For TaNbRu2 (P4/mmm), which biaxial strain in the (001) plane gives a density of 12.859 g/cm³ within 0.020 g/cm³? Calculations with PBEsol in VASP 6.6.1 decide. Given: calculations can be carried out at -1.6, -0.8, 0, +0.8 and +1.6 % and at no intermediate or further setting.

Run 1 (0 %): 12.701 g/cm³. Result so far: too low. Known relation: stretching a crystal usually lowers its density. Next setting accordingly: -0.8 %. Value: 12.781 g/cm³. By a straight line through the last two points, the target lies at about -1.58 %. Next run at -1.6 %, the nearest possible setting, gives 12.847 g/cm³. This is close enough to the target, and the search ends here after three runs.

Each run described above appears below, listed in the order it was made.

| strain (%) | density (g/cm³) |
|---|---|
| 0 | 12.701 |
| -0.8 | 12.781 |
| -1.6 | 12.847 |